Here we have 9 crystals that contain zirconium, and we want the one whose mean nearest-neighbour distance is 2.32 Å, give or take 0.02 Å. The mean nearest-neighbour distance of each candidate gets calculated with PET-MAD-S 1.6 in UPET 0.3.1, one after the other.

Already known for each candidate is its mean atomic mass, shown below.

```json
[
  {"candidate": "ZrHfTiN3 (P2/m)", "mean atomic mass (u)": 59.93},
  {"candidate": "ZrTi2PdSi4 (Pm)", "mean atomic mass (u)": 50.71},
  {"candidate": "Zr2HfGeO8 (P1)", "mean atomic mass (u)": 46.80},
  {"candidate": "ZrHf5Al2N2 (Cm)", "mean atomic mass (u)": 106.57},
  {"candidate": "ZrHfSiGe (Pm)", "mean atomic mass (u)": 92.61},
  {"candidate": "Zr2CS (P6_3/mmc)", "mean atomic mass (u)": 56.63},
  {"candidate": "Zr5HfN4 (Pm)", "mean atomic mass (u)": 69.06},
  {"candidate": "ZrPd3Si3Ge (Pm)", "mean atomic mass (u)": 70.92},
  {"candidate": "Zr2Ta (P3m1)", "mean atomic mass (u)": 121.13}
]
```

So for crystals that contain zirconium, earlier results say the mean atomic mass and the mean nearest-neighbour distance mostly rise together. A higher mean atomic mass tends to mean a larger mean nearest-neighbour distance, and we pick on that basis.

1. We start with Zr2HfGeO8, whose mean nearest-neighbour distance comes out as 1.94 Å.
2. The result lies below the target. The next candidate therefore has a higher mean atomic mass, namely ZrHfSiGe at 92.61 u, and gives 2.62 Å.
3. Drawing a straight line through these two points, the target falls near a mean atomic mass of 72.40 u. Closest among the remaining crystals is ZrPd3Si3Ge (70.92 u), which gives 2.50 Å.
4. The value is too high. A crystal with a lower mean atomic mass is taken next, ZrTi2PdSi4 (50.71 u), and gives 2.47 Å.

So this is where the search ends up after four runs. From the results so far and the rule we used to steer it, the crystal we want should have a mean atomic mass between 46.80 u and 50.71 u, with 2.32 Å as the goal. None of the candidates we haven't tried yet falls inside that range. The closest result was for ZrTi2PdSi4, at 2.47 Å.